Finding a crystal with a chosen transverse speed of sound among crystals of four elements

Search over 14 crystals of four elements for a transverse speed of sound of 4.905 km/s, within 0.100 km/s. One PET-OMAD-S calculation per candidate, run in UPET.

Known mean atomic mass of each candidate:

```
candidate   structure  mean atomic mass (u)
KNa3Ag8S6          Cm                  64.6
Pb4Te2SeS        C2/m                 149.4
PdPtSnSb         P3m1                 135.5
Hf5TiMo2N4         C2                  99.0
AlCdPS            R3m                  50.6
AlGa2InSb4       Pmm2                  96.0
TaV5CN5          P3m1                  43.1
Ca6As2PI3        C2/m                  66.8
SiSnPbC          Pmm2                  91.5
AlInCu2Te4        I-4                  97.4
Mg2CdHg3S6         Cm                  79.6
AlInB4Sb6          Cm                  76.3
In4Sb2AsP       P-42m                 101.1
ScAlGa2N4        Cmmm                  33.4
```

Among crystals of four elements, a higher mean atomic mass has mostly gone with a lower transverse speed of sound in earlier results. The search uses this to pick candidates.

1. Run 1, KNa3Ag8S6: 1.624 km/s.
2. Below target. Next is ScAlGa2N4, with a lower mean atomic mass of 33.4 u: 4.895 km/s.

The search ends with ScAlGa2N4 at 4.895 km/s. Target 4.905 km/s, two runs in total.